We calculate the lattice parameter b of Ba4NbInO8 (C2/m) with r2SCAN in VASP at several values of the pressure, and stop when it reaches 4.09 Å within 0.01 Å. We restrict the search to 0, 3, 6 and 12 GPa, since the setup allows runs at these settings only.

At 0 GPa, the first calculation yields 4.14 Å.

The last run leaves the value too high. It is known that pressure usually shortens the lattice parameters. Accordingly, the next run takes 3 GPa, giving 4.11 Å.

Drawing a straight line through the last two results, we expect the target at about 5.0 GPa. The closest setting we can use is 6 GPa, which gives 4.08 Å.

The result matches 4.09 Å within the tolerance, and the search stops after three runs.